The question here is which of 13 crystals that contain magnesium has a minimum direct gap of 1.9 eV, within 0.1 eV. The minimum direct gap is calculated for one candidate at a time with LDA in GPAW. The structures used here were relaxed beforehand with r2SCAN, a separate method from the one used for the properties.

The mean atomic mass of every candidate is already known and is listed in the table below.

```
candidate,mean atomic mass (u)
Mg2CdSeS2 (Cmc2_1),50.69
Mg2SiSnO6 (Cm),29.14
MgCdSeS (Pmm2),61.94
MgCdTe2 (P-4m2),97.98
Mg5PbSe3S3 (Cm),55.15
MgTiS3 (P1),33.67
NaMgSb (P4/nmm),56.35
Na2MgC2O6 (R-3),17.30
MgZrN2 (R-3m),35.89
Mg2TiSiO6 (Cm),22.06
Y4MgZnS8 (F-43m),50.13
MgZnPI (Pmm2),61.89
Mg3ZnO4 (Cmmm),25.29
```

Since, among crystals that contain magnesium, the minimum direct gap has mostly been smaller where the mean atomic mass is higher, the workflow takes this into account when choosing the next candidate. Starting the search, MgCdSeS is calculated first and gives 1.4 eV. Since the result lies below the target, a crystal with a lower mean atomic mass is taken next: Mg2CdSeS2, at 50.69 u, which gives 2.1 eV. Following a straight line through the previous two results, the target should lie at a mean atomic mass near 53.90 u. Of the crystals not yet calculated, Mg5PbSe3S3 (55.15 u) is closest, giving 2.4 eV. Here the rule of thumb fails: Mg5PbSe3S3 moves the result away from the target, showing that the mean atomic mass alone does not determine it. The workflow continues with another candidate. With the last result too high, MgZnPI is chosen next for its higher mean atomic mass of 61.89 u. Its calculation gives 1.9 eV. Since the result lies within the tolerance around the target of 1.9 eV, this crystal is the one sought, and the search is complete.